Aim: find the pressure at which the volume per atom of Al3GaB2N6 (P3m1) reaches 9.038 Å³, within 0.020 Å³. Calculations with r2SCAN in VASP 6.6.1 answer this. Calculations can be done at 0, 2.5, 5 and 10 GPa and at no other setting.

At 0 GPa, the first run gives 9.119 Å³.

The value so far is too high. Since pressure lowers the volume per atom, the next setting is 5 GPa. It gives 8.936 Å³.

Drawing a straight line through the last two results points to about 2.2 GPa. The next run is at 2.5 GPa, the nearest possible. It gives 9.026 Å³.

The target 9.038 Å³ is met within the tolerance. The search ends here.